Using PBEsol in VASP, we look for the share of In replaced by Al that brings the mean nearest-neighbour distance of In3SbAs2 (I-4m2) to 2.69 Å, within 0.01 Å. Only the settings 0, 16.7, 66.7, 83.3 and 100 % are available for runs.

Starting at 16.7 %, the result is 2.61 Å. That is too low, and a single run does not show which way to go, so a second run is made at 66.7 %. It gives 2.54 Å. That moved away from the target, so we turn round and try 0 %, on the other side, which gives 2.68 Å. This meets the target of 2.69 Å within the tolerance, so no further runs are needed.